Finding the share of Mg replaced by Ag for a target lattice parameter c in Mg2CdAs2 (P-4m2)

This search concerns Mg2CdAs2 (P-4m2) and its lattice parameter c. The target is 7.285 Å, with a tolerance of 0.004 Å. The setting to vary is the share of Mg replaced by Ag, and the runs use MACE-MPA-0 in MACE 0.3.16. We can run calculations at the following settings only: 0, 8.33, 12.5 and 25 %.

We begin with a run at 0 %. This gives 7.210 Å. The first run was made at a setting at one end of the range, and its value was too low, so only settings on one side remain. The next run therefore uses 8.33 %, which gives 7.234 Å. The last two runs define a straight line. That line meets the target at about 26.0 %. The next run is at the nearest available setting, 25 %, and gives 7.287 Å. The result lies within the tolerance. The search took three runs in total.